# Searching crystals of space group P4/nmm for a target maximum zone-centre phonon frequency without LO shift

The search covers 11 crystals of space group P4/nmm. The goal is a maximum zone-centre phonon frequency without LO shift within 9 cm⁻¹ of 491 cm⁻¹, computed with MACE-MPA-0 in MACE 0.3.16 for one candidate after another.

The bulk modulus of every candidate is known from earlier calculations and listed below.

```
candidate  bulk modulus (GPa)
TaNbN                     305
ZrHfN2                    264
Al4CoNi                   108
SmZnSi                     75
MoSiAs                    187
TaSiP                     154
CrWN                      236
FeRu                      215
GdSeS                      81
PaSb2                      81
LaFePS                    114
```

The choice follows a trend from earlier results for crystals of space group P4/nmm: where the bulk modulus is higher, the maximum zone-centre phonon frequency without LO shift is mostly higher as well.

The first calculation, for CrWN, gives a maximum zone-centre phonon frequency without LO shift of 456 cm⁻¹. The result lies below the target. A crystal with a higher bulk modulus comes next, ZrHfN2 (264 GPa), and gives 453 cm⁻¹. The result for ZrHfN2 moved away from the target, against the rule of thumb, so the bulk modulus is not all that counts. The search continues. Since the value falls short of the target, we pick TaNbN, with a higher bulk modulus of 305 GPa. Its result is 486 cm⁻¹. The result meets the target, so this crystal ends the search.